Finding the biaxial strain in the (0001) plane that gives TiCrCN (R3m) a chosen net spin moment per atom

We want to find the biaxial strain in the (0001) plane at which TiCrCN (R3m) has a net spin moment per atom of 0.21 μB, with a tolerance of 0.01 μB. To do this, we run PBEsol calculations in VASP at several settings. The calculations can only be run at the following settings: -2, -1, 0, +1 and +2 %.

At +2 %, the starting point, the calculation yields 0.46 μB. We started at the edge of the range of settings. That result was too high, which left only the settings on one side as candidates. Of these, +1 % came next, with a result of 0.43 μB. We moved in the right direction but stopped short of the target. Going on to 0 % gives 0.38 μB. That was a step the right way, yet too small. The next run is further on, at −1 %, and it yields 0.29 μB. A straight line through the last two runs reaches the target at about −1.9 %. The nearest available setting is −2 %, which gives 0.21 μB. The value is within the tolerance, which completes the search after five runs.